At which biaxial strain in the (0001) plane does SnS2 (CdI2 type) reach a band gap of 3.055 eV, within 0.010 eV? Runs with r2SCAN0 in VASP 6.6.1 answer this. Geometry came from a prior PBE+D3(BJ) relaxation. Runs are possible only at -1, -0.5, 0, +0.5 and +1 %.

Run 1: 0 %, result 2.936 eV. The value is below target. To find the direction, a second run at +0.5 % gives 2.875 eV. A straight line through the last two runs reaches the target near −0.98 %. Nearest available setting −1 % gives 3.051 eV. That meets the target of 3.055 eV within tolerance. Search closed after three runs.